Task: find the biaxial strain in the (0001) plane at which Si2Ge3Pb (P3m1) has a volume per atom of 25.96 Å³, within 0.04 Å³. The runs use PBE in GPAW 26.7.0. Runs are possible only at 0, +0.75, +1.5 and +2.25 %.

Start at 0 %. The result is 25.42 Å³. The current value is too low. Physics tells us that stretching a crystal usually gives it more volume. This points to +1.5 %, which gives 25.96 Å³. This is within the tolerance of the target value. We stop here after two runs.